### Finding the biaxial strain in the (010) plane that gives AlGa3O6 (Cm) a target band gap

For AlGa3O6 (Cm), I need the biaxial strain in the (010) plane that brings the band gap to 2.708 eV, within 0.010 eV. The runs use PBEsol in SIESTA 5.4.2. I have no settings other than -2.25, -1.5, -0.75 and 0 % to work with.

First run, at −0.75 %: 2.633 eV. Too low, direction unknown. I try −2.25 % and get 2.791 eV. A linear estimate gives about −1.46 %. I take −1.5 %, the nearest setting, and get 2.714 eV. That meets the target: −1.5 %, with 2.714 eV.